### Finding the strain along [1-100] under uniaxial stress at which WMoSeS3 (P3m1) has the desired effective hole mass

This search concerns WMoSeS3 (P3m1): which strain along [1-100] under uniaxial stress brings its effective hole mass to 0.774 mₑ, within 0.009 mₑ? Each run is a calculation with PBE+D3(BJ) in GPAW. The runs are restricted to the settings -3, -1.5, 0, +1.5 and +3 %. Intermediate values cannot be computed.

At 0 %, the first calculation yields 0.818 mₑ. As the value is above the target and one run cannot show the direction, the next run is at -3 %. The result is 0.904 mₑ. A linear estimate through the two latest runs gives about +1.5 %. The run at the nearest setting, +1.5 %, yields 0.772 mₑ. Since this is within the tolerance, the search is closed, having taken three runs in total.

All runs described above are listed below in the order in which they were made.

```json
[
  {"strain (%)": 0, "hole mass (mₑ)": 0.818},
  {"strain (%)": -3, "hole mass (mₑ)": 0.904},
  {"strain (%)": 1.5, "hole mass (mₑ)": 0.772}
]
```